Finding the biaxial strain in its plane that gives AlSe (single layer) the minimum direct gap I want

The aim is to locate the biaxial strain in its plane for which the minimum direct gap of AlSe (single layer) comes to 2.956 eV within 0.007 eV, using r2SCAN in VASP. Runs are only possible at -2, -1, 0, +1 and +2 %, so the answer has to come from one of those settings.

A first calculation at 0 % comes out at 2.997 eV. That is higher than wanted. To find out in which direction to move, a second run was done at +1 %, with the result 2.957 eV. That falls within the tolerance, so no further runs are needed.